To find a crystal among 13 crystals that contain cobalt with a density of 10.90 g/cm³, within 0.30 g/cm³, the candidates were calculated one by one with rSCAN, using VASP 6.6.1. The mean atomic mass of each candidate was already known and is listed in the following table.

| candidate | structure | mean atomic mass (u) |
|---|---|---|
| Fe2CoNi | P4/mmm | 57.3 |
| CoO | rock salt | 37.5 |
| VCoSi | half-Heusler | 46.0 |
| CoRu2W | P4/mmm | 111.2 |
| CoTc | P4/mmm | 78.0 |
| CoNi2Sn | Heusler | 73.8 |
| Al2CoNi | P4/mmm | 42.9 |
| CoPd | P4/mmm | 82.7 |
| CoPd3 | Cu3Au type | 94.5 |
| MnCo2Sb | Heusler | 73.6 |
| LiCoO2 | P6_3mc | 24.5 |
| CoAu2Sn | Heusler | 142.9 |
| Al4CoNi3 | P4/mmm | 42.9 |

Earlier results for crystals that contain cobalt showed that those with a higher mean atomic mass mostly had a higher density, and this guided the choice of candidates.

1. The search began with Al2CoNi, which gave 6.18 g/cm³.
2. The result was too low. A candidate with a higher mean atomic mass was therefore chosen, CoPd3 at 94.5 u, and it gave 11.16 g/cm³.

With this result the crystal being looked for had been found, after two runs.